Setting the mean nearest-neighbour distance of C (diamond) by means of share of C replaced by Si

This section looks for the share of C replaced by Si that gives C (diamond) a mean nearest-neighbour distance of 1.56 Å, within 0.04 Å. All runs use PBEsol in SIESTA. Calculations are available only at 0, 37.5, 50, 87.5 and 100 %.

The starting point is 37.5 %. There the value is 1.74 Å. This value is too high. One run does not show which way to go. A second run is therefore made at 87.5 %. It gives 2.13 Å. A linear estimate gives about 14 %. The run is made at 0 %, as close as the settings allow. The result is 1.55 Å. This is within the tolerance. The search ends here.

All runs are collected in the following table. They appear in the order in which they were carried out.

```
share replaced (%)	mean nearest-neighbour distance (Å)
37.5	1.74
87.5	2.13
0	1.55
```